## Picking a candidate from crystals that contain strontium by formation energy

Which of these 11 crystals that contain strontium has a formation energy of -2.318 eV/atom, to within 0.100 eV/atom? We find out by calculating candidates one after another with MACE-MPA-0 in MACE 0.3.16.

Earlier calculations give the following mean nearest-neighbour distance for each candidate.

| candidate | mean nearest-neighbour distance (Å) |
|---|---|
| Sr3ZnO (Pm-3m) | 2.81 |
| Sr4Nb2O9 (P-3m1) | 2.15 |
| SrHfO3 (Cmcm) | 2.20 |
| Sr3GeTe (P3m1) | 3.29 |
| SrPd2BiP (I4mm) | 2.69 |
| BaSrZrSnO6 (Pmmm) | 2.26 |
| Sr2TaAlSe6 (C2/m) | 2.66 |
| SrCaSb4O12 (P-31m) | 2.07 |
| Sr3Ca (Cu3Au type) | 4.18 |
| SrIn2SbP (P6_3mc) | 2.86 |
| Sr2NbBiO6 (Amm2) | 2.05 |

Earlier results for crystals that contain strontium show that a larger mean nearest-neighbour distance mostly goes with a higher formation energy. We use that to guide the choice.

Our first run is on Sr3ZnO, which gives -1.144 eV/atom. Too high. Next is Sr4Nb2O9, whose mean nearest-neighbour distance is smaller at 2.15 Å, and it gives -2.960 eV/atom. From the last two runs, a linear estimate suggests a mean nearest-neighbour distance near 2.38 Å. BaSrZrSnO6 is closest among the rest at 2.26 Å, and it comes out at -2.854 eV/atom. Below target, so on to Sr2TaAlSe6, where the mean nearest-neighbour distance is larger (2.66 Å). It gives -1.151 eV/atom. Summary of where the search ended: after four runs, the results and the guiding rule point to a mean nearest-neighbour distance between 2.26 Å and 2.66 Å. None of the candidates we have not yet tried sits in that window. For reference, the nearest value we found was -2.854 eV/atom, for BaSrZrSnO6.